The following runs, performed with MACE-MPA-0 in MACE, seek the strain along [100] under uniaxial stress that brings the volume per atom of Ag4SiGeS6 (P1) to 22.212 Å³, with a tolerance of 0.020 Å³. Calculations are available only at the following settings: -2, -1, 0, +1 and +2 %.

The initial setting is +2 %, and the corresponding result is 22.523 Å³.

So far the result is too high. It is known that stretching a crystal usually gives it more volume. The search therefore moves to +1 %, which yields 22.448 Å³.

Linear estimation from the two latest results suggests a setting of about -2.1 %. The nearest one available, -2 %, returns 22.209 Å³.

This is close enough to the target of 22.212 Å³ to satisfy the tolerance. The search therefore ends, having required three runs.